# The pressure at which GePb5C4 (R3m) reaches a target mean nearest-neighbour distance

For GePb5C4 (R3m), we search for the pressure at which the mean nearest-neighbour distance equals 2.3508 Å within 0.0030 Å. All runs use MACE-MPA-0 in MACE 0.3.16. The set of possible settings consists of 0, 1.5, 3 and 6 GPa and nothing in between.

We start at 3 GPa and obtain 2.3211 Å. We know that pressure usually brings the atoms closer together. With the current value too low, this points to 1.5 GPa, which yields 2.3363 Å. A linear estimate puts the target at about 0.1 GPa. The closest available setting is 0 GPa, which yields 2.3509 Å. That is close enough to the target 2.3508 Å, and the search ends. It takes three runs in total.